Which strain along [0001] under uniaxial stress gives Nb3AlPtMo3 (R3) a density of 9.97 g/cm³, to within 0.01 g/cm³? Runs with PBE in GPAW 26.7.0 settle the question. Only the settings -2, -1, 0, +1 and +2 % are available for runs.

The first run, at +2 %, gives 9.92 g/cm³. The current value is too low. From physics we know that stretching a crystal usually lowers its density, so 0 % is the sensible next choice. It yields 9.97 g/cm³. This lies within the tolerance, so the search stops.